The band gap of GePbB2O6 (R-3) should come to 3.340 eV, within 0.030 eV. I searched for the biaxial strain in the (0001) plane that does this, using PBEsol in VASP. We can only run it at -3, -1.5, 0, +1.5 and +3 %.

At -1.5 %, the result was 3.854 eV. That was above the target, and one run can't show the direction. A second run at -3 % gave 4.013 eV. From the last two runs, a linear estimate gives roughly +3.3 %. So I ran +3 %, the nearest setting. That gave 3.355 eV. So +3 % does it, with 3.355 eV. In total I needed three runs.

Here are all the runs, in the order I made them.

```
strain (%)	band gap (eV)
-1.5	3.854
-3	4.013
3	3.355
```